# Selection from crystals with the half-Heusler structure that contain tellurium by band gap

To identify which of 11 crystals with the half-Heusler structure that contain tellurium has a band gap of 2.00 eV, within 0.06 eV, candidates are calculated singly with PBEsol in VASP.

Values of mean nearest-neighbour distance for all candidates are available from previous calculations:

| candidate | mean nearest-neighbour distance (Å) |
|---|---|
| CsKTe | 3.6827 |
| TiRuTe | 2.6252 |
| CeTeO | 2.8698 |
| ZrRuTe | 2.7047 |
| RbNaTe | 3.4384 |
| ScCoTe | 2.5876 |
| MnCoTe | 2.4981 |
| RbKTe | 3.5855 |
| TiOsTe | 2.6434 |
| TiFeTe | 2.5145 |
| KNaTe | 3.3413 |

As a guide, earlier data on crystals with the half-Heusler structure that contain tellurium show that the band gap is mostly larger for those whose mean nearest-neighbour distance is larger.

1. The calculation for RbNaTe, chosen first, gives a band gap of 1.90 eV.
2. With the result too low, the search turns to a larger mean nearest-neighbour distance. RbKTe, with 3.5855 Å, gives 2.01 eV.

The result agrees with the target of 2.00 eV within the tolerance. The search ends with this crystal.